At which shear strain between [1-100] and [0001] does the mean nearest-neighbour distance of HfTiCN (R3m) come to 2.1621 Å, within 0.0010 Å? The search answers this with PET-OMAD-S calculations in UPET 0.3.1. Calculations are available only at 0, +0.75, +1.5 and +2.25 %.

The first run is at +0.75 %. It gives 2.1778 Å. The result is too high. A single run cannot show the direction. The next run is at +1.5 %, and it gives 2.1697 Å.

The straight line through the last two points gives +2.20 %. The nearest possible setting is +2.25 %. There the value is 2.1617 Å. The tolerance is met. The search took three runs in total.